Crystals of space group R3m screened for formation energy

Among 12 crystals of space group R3m, one with a formation energy of -1.0858 eV/atom (tolerance 0.0500 eV/atom) is sought. Each candidate is calculated in turn at the r2SCAN+D3(BJ) level in VASP. Values of volume per atom for each candidate, from earlier calculations, are listed below.

\begin{tabular}{lr}
\hline
candidate & volume per atom (Å³) \\
\hline
ZnGa2S4 & 19.749 \\
ZnSnO3 & 11.713 \\
Al3In2As5 & 24.650 \\
SiPbAs2 & 28.884 \\
MoTeS & 21.061 \\
BiSbS3 & 25.127 \\
NaGaSeS & 19.748 \\
ZnSiO3 & 10.212 \\
ZnIn2S4 & 22.670 \\
PdPtTeS & 19.779 \\
ZnGeO3 & 11.387 \\
GaInSe2 & 27.001 \\
\hline
\end{tabular}

For crystals of space group R3m, earlier results indicate that a larger volume per atom mostly goes with a higher formation energy. The next candidate is chosen on this basis.

The search starts with MoTeS, which gives -0.6256 eV/atom. Since the value is above the target, ZnSnO3 is chosen next for its smaller volume per atom of 11.713 Å³. It yields -1.6300 eV/atom. Since the value is below the target, NaGaSeS is chosen next for its larger volume per atom of 19.748 Å³. It yields -0.9660 eV/atom. The search terminates here, after three runs, with no crystal found. The current results, read against the search rule, indicate a volume per atom between 11.713 Å³ and 19.748 Å³ for the wanted crystal. No remaining candidate has a volume per atom within these limits. The closest computed value was -0.9660 eV/atom, for NaGaSeS.